### Candidates for a given surface energy among films with (001) faces that contain indium

It is to be found which of 9 films with (001) faces that contain indium reaches a surface energy of 0.397 J/m² to within 0.050 J/m². For this, PET-MAD-S 1.6 calculations in UPET 0.3.1 are run on one candidate at a time.

Values of mean nearest-neighbour distance from earlier calculations are given below for each candidate.

<table>
<tr><th>candidate</th><th>crystal structure</th><th>film</th><th>mean nearest-neighbour distance (Å)</th></tr>
<tr><td>GaInO3(001)</td><td>C2/m</td><td>11.8 Å</td><td>1.89</td></tr>
<tr><td>Sc2InN3(001)</td><td>Immm</td><td>9.6 Å</td><td>2.14</td></tr>
<tr><td>In(001)</td><td>bcc</td><td>7.6 Å</td><td>3.20</td></tr>
<tr><td>InAs(001)</td><td>rock salt</td><td>14.1 Å</td><td>2.79</td></tr>
<tr><td>InN(001)</td><td>rock salt</td><td>11.6 Å</td><td>2.31</td></tr>
<tr><td>Ca3In2As4(001)</td><td>Pnnm</td><td>8.7 Å</td><td>2.73</td></tr>
<tr><td>YInN2(001)</td><td>I4_1/amd</td><td>4.6 Å</td><td>2.27</td></tr>
<tr><td>InCl(001)</td><td>Cmcm</td><td>13.4 Å</td><td>2.82</td></tr>
<tr><td>ScInN2(001)</td><td>I4_1/amd</td><td>4.5 Å</td><td>2.20</td></tr>
</table>

For films with (001) faces that contain indium, it is known from earlier results that a larger mean nearest-neighbour distance mostly goes with a lower surface energy. Candidates are chosen with this in mind.

A first calculation was made for InCl(001), giving 0.156 J/m².

Since the result was too low, Ca3In2As4(001) was chosen next for its smaller mean nearest-neighbour distance of 2.73 Å. A value of 0.886 J/m² was obtained.

From a straight line through the last two points, the target is expected at a mean nearest-neighbour distance of about 2.79 Å. The run was made for InAs(001), whose mean nearest-neighbour distance of 2.79 Å is closest, giving 0.396 J/m².

The result matches the target, 0.397 J/m², and this crystal is accepted. The search is completed after three runs.